ZrTiPb2O6 (Pmm2): the pressure that gives a volume per atom of 12.624 Å³ within 0.060 Å³ is sought. Each run uses PBEsol in Quantum ESPRESSO 7.5. Only 0, 5, 10 and 15 GPa are open for calculation.

The starting run, at 0 GPa, yields 13.587 Å³. Current result: too high. Because pressure lowers the volume per atom, 5 GPa is the setting to try next. The run gives 13.052 Å³. A straight line through the last two runs reaches the target near 9.0 GPa. Nearest available setting 10 GPa gives 12.648 Å³. That meets the target of 12.624 Å³ within tolerance. Search closed after three runs.